Calculations with PBEsol, performed with Quantum ESPRESSO 7.5, are used to establish at which share of Ir replaced by Rh the mean nearest-neighbour distance of AlIr (CsCl type) comes to 2.5825 Å within 0.0007 Å. The settings open to calculation are restricted to 0, 25, 50, 75 and 100 %.

A first calculation is made at 75 %, giving 2.5785 Å.

Because the value is too low and the direction of the required change is not yet known, a second calculation is performed at 50 %. The result is 2.5822 Å. The tolerance is thereby met, and no further runs are needed.